Using PBEsol in VASP 6.6.1, we look for the biaxial strain in the (110) plane that gives Sn (I4_1/amd) a Fermi velocity of 12.64 ×10⁵ m/s, within 0.01 ×10⁵ m/s. We are restricted to the settings -0.5, 0, +0.5 and +1 %, since these are the only ones for which calculations can be run.

At 0 %, the starting point, the result is 12.85 ×10⁵ m/s. The value is too high. Since one run alone does not show which way to go, we make a second at +1 %, which gives 12.64 ×10⁵ m/s. The result meets the target of 12.64 ×10⁵ m/s within the tolerance, which ends the search after two runs.